This entry finds the biaxial strain in the (110) plane at which the volume per atom of ZnCu2GeSe4 (I-42m) reaches 22.20 Å³, within 0.03 Å³. Calculations with r2SCAN in the unnamed plane-wave code supply each value. Only the settings 0, +0.75, +1.5 and +2.25 % are available for this search.

The search begins at 0 %, which yields 21.77 Å³. The value so far is too low. Since stretching a crystal usually gives it more volume, the search moves to +0.75 %, which gives 21.97 Å³. A linear estimate from the last two runs puts the target near +1.61 %. The run at +1.5 %, the closest setting available, gives 22.18 Å³. The value falls within the tolerance of the target, which ends the search.